For CoSi (P2_13), the strain along [110] under uniaxial stress is sought at which its volume per atom comes to 10.34 Å³, within 0.01 Å³, by means of PET-MAD-S 1.6 calculations performed with UPET 0.3.1. Calculations are available only at -4.5, -3, -1.5 and 0 %, so the answer can be given only in terms of these settings.

The first setting tried is 0 %, which gives 10.49 Å³. It is established that stretching a crystal usually gives it more volume. As the value found up to this point is too high, the search continued at −3 %, where the calculation gave 10.34 Å³. The result is thus within the tolerance, which concludes the search after two runs.